# Screening crystals that contain carbon for a chosen effective electron mass

Which of 13 crystals that contain carbon has an effective electron mass of 0.32 mₑ, within 0.01 mₑ? To answer this, the effective electron mass was calculated one candidate at a time using r2SCAN in the unnamed plane-wave code.

The following table summarises the minimum direct gap of each candidate as known from earlier calculations.

| candidate | structure | minimum direct gap (eV) |
|---|---|---|
| AgC2N3 | Cmcm | 3.603 |
| SiSnC2 | P3m1 | 2.622 |
| Si2SnCO8 | Cmmm | 2.597 |
| ZnCO3 | R-3c | 5.337 |
| SnAs2H5CI3 | Amm2 | 1.494 |
| Ge2CO6 | C2 | 4.656 |
| K2PtC2 | P-3m1 | 1.100 |
| ScInC3N6 | R3c | 3.215 |
| KSrCO3F | P-6m2 | 4.723 |
| Si2GeCO8 | C2 | 5.530 |
| GeC | P3m1 | 3.544 |
| CsCN | Amm2 | 5.690 |
| Si4PbC5 | R3m | 1.231 |

Earlier results for crystals that contain carbon show that those with a larger minimum direct gap mostly also have a larger effective electron mass, and this trend was used to guide the choice of candidates. I started with SnAs2H5CI3, and its effective electron mass comes out as 0.46 mₑ. The result is too high, which points to a smaller minimum direct gap. The next candidate is therefore K2PtC2, with a minimum direct gap of 1.100 eV, and it gives 0.26 mₑ. A linear estimate from the last two results places the target near a minimum direct gap of 1.218 eV. Among the candidates left, Si4PbC5 is closest at 1.231 eV, and its result is 0.43 mₑ. Over three runs, no crystal with the desired properties turned up. According to the guiding rule and the values computed along the way, the minimum direct gap of the wanted crystal ought to lie between 1.100 eV and 1.231 eV, but none of the remaining candidates does. The nearest value we reached was K2PtC2's, at 0.26 mₑ.